**Biaxial strain in the (001) plane as a means to set the minimum direct gap of Ga5In3N8 (Pm)**

This section finds the biaxial strain in the (001) plane at which Ga5In3N8 (Pm) has a minimum direct gap of 1.87 eV, within 0.01 eV. The runs use HSE06@PBE in GPAW 26.7.0. Before these calculations, the structures were relaxed with PBEsol. Values can be obtained at 0, +0.5, +1 and +1.5 %, but not in between.

The first setting is +1 %. It gives 1.84 eV. The result is too low, but one run cannot show which way to move. A second run at +1.5 % gives 1.79 eV. A straight line through the last two runs reaches the target at about +0.70 %. The nearest setting available is +0.5 %. It gives 1.87 eV. The result is close enough to the target. The search took three runs.

The table that follows summarises the runs. Their order is the order of calculation.

| strain (%) | minimum direct gap (eV) |
|---|---|
| 1 | 1.84 |
| 1.5 | 1.79 |
| 0.5 | 1.87 |